Task: among 12 crystals of space group P31m that contain sulfur, find one whose lattice parameter a is 7.12 Å, within 0.04 Å. The lattice parameter a comes from MACE-MPA-0 calculations in MACE, done one at a time.

For each candidate, the mean atomic mass is already available:

| candidate | mean atomic mass (u) |
|---|---|
| Na2LiGa3Se3S3 | 50 |
| Mg3Hg3SeS5 | 76 |
| Zn6Cd6Te2SeS9 | 70 |
| Li4CS6O | 21 |
| ZnBe5Cd3Hg3S12 | 60 |
| Mg3Hg3Se5S | 92 |
| Zn3Be3TeSe3S2 | 54 |
| Mg2Zn3CdS6 | 46 |
| Zn6Te5S | 89 |
| Mg3Cd3SeS5 | 54 |
| Zn6Cd6TeSe2S9 | 68 |
| Mg3Cd3Se5S | 70 |

In crystals of space group P31m that contain sulfur, as earlier results show, the lattice parameter a mostly rises with the mean atomic mass: a higher mean atomic mass goes with a larger lattice parameter a. This guides the search.

The search starts with ZnBe5Cd3Hg3S12, which gives 6.62 Å. The value lies below the target, so the next candidate needs a higher mean atomic mass. Mg3Hg3SeS5, with 76 u, gives 7.26 Å. The value lies above the target, so the next candidate needs a lower mean atomic mass. Zn6Cd6Te2SeS9, with 70 u, gives 7.15 Å. This crystal is the one that was looked for, and the search ends after three runs.